## Adjusting the mean nearest-neighbour distance of AlAs (rock salt) by varying the share of Al replaced by Ga

A search was made for the share of Al replaced by Ga at which the mean nearest-neighbour distance of AlAs (rock salt) equals 2.658 Å to within 0.002 Å, using SCAN as implemented in VASP. Only the settings 0, 25, 50, 75 and 100 % can be examined, as the runs are restricted to these values.

The first calculation, at 25 %, gives 2.636 Å. To learn how the value responds, a second run at 50 % follows the first, too low, result. It gives 2.643 Å. The last step went in the right direction but not far enough, so the next calculation is made further on, at 75 %. It gives 2.652 Å. From the last two runs, a linear estimate puts the target at roughly 92 %. The closest setting that can be used is 100 %, where the value is 2.659 Å. That result falls within the tolerance, which brought the search to an end.